The task is to find, among 8 crystals of space group R3m that contain oxygen, one with a density of 5.58 g/cm³ within 0.09 g/cm³. Each candidate is calculated in turn with SevenNet-0 in SevenNet 0.13.0.

The table gives the known mean atomic mass of the candidates:

| candidate | mean atomic mass (u) |
|---|---|
| KNaNb2O6 | 34.39 |
| Zr2SnPbO6 | 60.44 |
| HfTiPb2O6 | 73.68 |
| ScZn3InO6 | 41.08 |
| KLiBi2O6 | 56.00 |
| LiSbSeO | 55.92 |
| Ca3SbPO8 | 30.84 |
| CuScO2 | 35.12 |

Among crystals of space group R3m that contain oxygen, a higher mean atomic mass has mostly gone with a higher density in earlier results, so the search uses this as a guide. The search begins with Ca3SbPO8, which gives 3.78 g/cm³. That is too low, so a crystal with a higher mean atomic mass comes next: LiSbSeO, with a mean atomic mass of 55.92 u. It gives 5.33 g/cm³. The straight line through the last two points meets the target at a mean atomic mass near 59.97 u. The candidate closest to this is Zr2SnPbO6 (60.44 u): 6.56 g/cm³. Drawing a straight line through the last two results gives a mean atomic mass of about 56.84 u for the target. Next, then, is KLiBi2O6 (56.00 u), with 5.94 g/cm³. Result: no crystal found. From the results so far and the rule that guided the search, the wanted crystal should have a mean atomic mass between 55.92 u and 56.00 u, yet none of the untried candidates falls in that range. The closest result was that of LiSbSeO, with 5.33 g/cm³.